A target formation energy among crystals that contain lanthanum

We have 12 crystals that contain lanthanum. We want one whose formation energy is -3.05 eV/atom, give or take 0.09 eV/atom. Candidates are calculated one by one with PBEsol in GPAW.

The table below gives the known mean atomic mass of each candidate.

```
candidate,structure,mean atomic mass (u)
LaNiO3,cubic perovskite,49.1
KLaTiRuO6,P4mm,42.3
LaCeCl6,P-6,61.5
LaTlSe2,R-3m,125.3
CsLaSn2O6,I-42m,60.5
La2AgAuSb4,P-4m2,133.7
LaSbTe,P4/nmm,129.4
La2VMoN4,P-6m2,60.1
La4Ti3O12,R-3,46.9
KLaTi2O6,I-42m,37.0
LaTiSi2,Pmn2_1,60.7
Ba2LaAu3O6,P4/mmm,91.7
```

Earlier results for crystals that contain lanthanum show a pattern. Those with a higher mean atomic mass mostly have a higher formation energy. This guides our choice.

1. The first candidate is Ba2LaAu3O6. Its formation energy comes out at -1.54 eV/atom.
2. That is too high. So we pick a crystal with a lower mean atomic mass: KLaTi2O6, whose mean atomic mass is 37.0 u. It gives -3.09 eV/atom.

The search ends with KLaTi2O6, at -3.09 eV/atom, after two runs.